This record asks which of 14 crystals that contain manganese has a density of states near the Fermi level of 0.868 states/eV per atom, to within 0.040 states/eV per atom. The density of states near the Fermi level is calculated for one candidate at a time with r2SCAN in GPAW.

Earlier calculations give the following values of volume per atom for the candidates:

| candidate | structure | volume per atom (Å³) |
|---|---|---|
| MnFeP | P-62m | 11.6 |
| TiMn2Ga5 | I4/mmm | 14.6 |
| MnCu2Sn | Cmcm | 15.1 |
| MnB2 | P6/mmm | 7.9 |
| MnSb | NiAs type | 21.5 |
| MnCdTe2 | P-3m1 | 26.7 |
| VMn3 | Cu3Au type | 11.3 |
| MnNi2Sb | Heusler | 13.7 |
| MnFeNiPt | P4mm | 13.3 |
| MnAu2Sn | Heusler | 18.8 |
| MnFeNi | P3m1 | 10.3 |
| Mn2CoNi | P4/mmm | 12.1 |
| NbMn | R-3m | 14.8 |
| La2MnAlSe6 | Fm-3m | 23.9 |

For crystals that contain manganese, earlier results link a larger volume per atom to a lower density of states near the Fermi level in most cases, so candidates were chosen with this in mind.

Starting with MnFeNi, the calculated density of states near the Fermi level is 1.187 states/eV per atom. Too high. Moving to a larger volume per atom, the search takes NbMn, at 14.8 Å³, which returns 0.856 states/eV per atom. As this is close enough to the target of 0.868 states/eV per atom, no further crystals were examined.